For Fe2PdPt (Cmmm), the pressure is sought at which the change in volume per atom equals −8.21 % within a tolerance of 0.09 %. The calculations are done with PET-OMat-S in UPET. The settings for which runs can be made are limited to 2, 4, 6 and 8 GPa. Values between or beyond these cannot be calculated.

The initial calculation at 8 GPa yields −9.32 %. The first run, at the extreme setting, gave a value that was too low, which leaves only one direction open. The run at 4 GPa comes next and yields −8.17 %. This result is acceptable within the tolerance, which ends the search. By interpolation between the runs, a value of exactly −8.21 % corresponds to about 4.14 GPa.